# Adjusting pressure to reach a set density for HgSiSb2 (R3m)

Objective: a density of 6.3 g/cm³ ± 0.1 g/cm³ for HgSiSb2 (R3m), reached by adjusting the pressure. Method: PBE, run in VASP 6.6.1. Runs can only be made at the following settings: 0, 1.5, 3 and 4.5 GPa.

At 0 GPa, the first calculation yields 6.1 g/cm³.

The result so far is too low, and pressure raises the density. On that basis the search continues with 1.5 GPa, which returns 6.3 g/cm³.

This agrees with the target within tolerance, which ends the search.